**How a crystal with a target volume per atom is picked out from crystals of space group C2/m**

The question is which of 11 crystals of space group C2/m has a volume per atom of 27.4 Å³, within 0.5 Å³. It is answered by calculating the volume per atom of the candidates one by one, with rev-vdW-DF2 in VASP.

Each candidate has a known mean atomic mass, and these values are listed in the following table.

| candidate | mean atomic mass (u) |
|---|---|
| Sb4Te5Se | 120 |
| Se | 79 |
| MoCl3 | 51 |
| VFe2Se4 | 68 |
| MnNi2Cl6 | 43 |
| PdP6H12O4 | 16 |
| NbSbSe4 | 88 |
| Sn2TeSe | 111 |
| AlInBr4 | 77 |
| CoPS3 | 37 |
| Sc4Te3Se3 | 80 |

From earlier results it is known that, for crystals of space group C2/m, the volume per atom is mostly larger when the mean atomic mass is higher. This rule, which is limited to crystals of space group C2/m, is followed here. To begin with, the volume per atom of MnNi2Cl6 is calculated. It is 20.4 Å³. The result lies below the target. For this reason Sc4Te3Se3 is taken next, as its mean atomic mass is higher (80 u). A value of 27.1 Å³ is obtained. Since the result is close enough to the target, 27.4 Å³, this crystal is taken as the answer.